The target was a density of 15.1 g/cm³, within 0.4 g/cm³, among 11 crystals with the rock-salt structure. Each candidate was calculated separately with vdW-DF-cx in VASP. Each candidate was listed with its mean atomic mass, which was known beforehand.

```json
[
  {"candidate": "InPd", "mean atomic mass (u)": 110.62},
  {"candidate": "ZrS", "mean atomic mass (u)": 61.64},
  {"candidate": "KCl", "mean atomic mass (u)": 37.27},
  {"candidate": "AlCl", "mean atomic mass (u)": 31.22},
  {"candidate": "YSb", "mean atomic mass (u)": 105.33},
  {"candidate": "NiO", "mean atomic mass (u)": 37.35},
  {"candidate": "PbS", "mean atomic mass (u)": 119.63},
  {"candidate": "FeO", "mean atomic mass (u)": 35.92},
  {"candidate": "PtRh", "mean atomic mass (u)": 149.00},
  {"candidate": "HfC", "mean atomic mass (u)": 95.25},
  {"candidate": "BaS", "mean atomic mass (u)": 84.70}
]
```

Earlier results for crystals with the rock-salt structure had shown that those with a higher mean atomic mass mostly had a higher density. This guided the choice of candidates. The first candidate, AlCl, gave a density of 1.9 g/cm³. A result that low called for a higher mean atomic mass. The next candidate, PtRh, with a mean atomic mass of 149.00 u, gave 14.9 g/cm³. This was the crystal that had been looked for, and the search ended.